### Tuning the change in volume per atom of YPtSb (half-Heusler) by pressure

The question is at which pressure the change in volume per atom of YPtSb (half-Heusler) reaches -1.31 %, within 0.06 %. Calculations with PBEsol in CP2K answer it. Runs are available only at 0.5, 1, 1.5 and 2 GPa.

The search starts at 1 GPa. The result is -0.89 %. This lies above the target. A single run cannot show the trend, so the next run is at 0.5 GPa. The result is -0.45 %. A linear estimate from the last two runs puts the target near 1.48 GPa. The closest setting is 1.5 GPa, which gives -1.32 %. The search finished after three runs. The last result is within the tolerance.